The question is which of 13 sheets that contain selenium has an in-plane Young's modulus of 65.99 N/m, to within 2.00 N/m. To answer it, we calculate the in-plane Young's modulus candidate by candidate, using MACE-MPA-0 in MACE.

Each candidate's mean nearest-neighbour distance is known from earlier calculations, as shown in this table:

| candidate | mean nearest-neighbour distance (Å) |
|---|---|
| Ga2SeS | 2.4307 |
| ZrSe2 | 2.7179 |
| GeSeS | 2.4890 |
| HfTiTe2SeS | 2.6168 |
| ZrSnSe4 | 2.7248 |
| SiGeSe2S2 | 2.3869 |
| TaSe2 | 2.6104 |
| SiSe2 | 2.4743 |
| HfSnTe2SeS | 2.7190 |
| Tl2Se | 3.0724 |
| Al2Ga2TeSeS2 | 2.4374 |
| CrSe2 | 2.4849 |
| GaBiTe2Se | 2.6439 |

To choose well, we use what earlier results show for sheets that contain selenium, namely that a larger mean nearest-neighbour distance mostly comes with a lower in-plane Young's modulus. We start with SiSe2. Its in-plane Young's modulus comes out as 74.59 N/m. To bring the value down, we go to a crystal with a larger mean nearest-neighbour distance: TaSe2, at 2.6104 Å. This gives 66.35 N/m. We have found our crystal, so the search is finished.